Target: a mean nearest-neighbour distance of 2.5489 Å for Pt2SnSe6 (single layer), to within 0.0007 Å, by varying the biaxial strain in its plane. Calculations were done with PET-MAD-S 1.6 in UPET 0.3.1. Only 0, +0.5, +1 and +2 % can be used as settings for the runs.

A first calculation at 0 % yields 2.5420 Å. Because stretching a crystal usually moves its atoms apart, a result that is too low calls for a move towards +0.5 %. That run gives 2.5455 Å.

Drawing a straight line through the last two results suggests about +0.99 %. The nearest setting we can use is +1 %, giving 2.5491 Å. That is within the tolerance of the target, so the search stops here.